Calculations with PBEsol in the unnamed code are used to find the uniaxial strain along z that gives ScAl3 (Cu3Au type) a volume per atom of 16.80 Å³, with a tolerance of 0.03 Å³. Runs are available at -3, -2.4, -1.8, -1.2, -0.6 and 0 % and at no intermediate or further settings.

At 0 %, the first calculation gives 16.89 Å³. It is known that stretching a crystal usually gives it more volume. With the current value too high, this points to -1.2 % as the next setting. The run gave 16.68 Å³. A linear estimate based on the last two runs gives -0.51 %. This is rounded to the nearest available setting, -0.6 %, which gives 16.78 Å³. This is within the tolerance, so the search ends after three runs.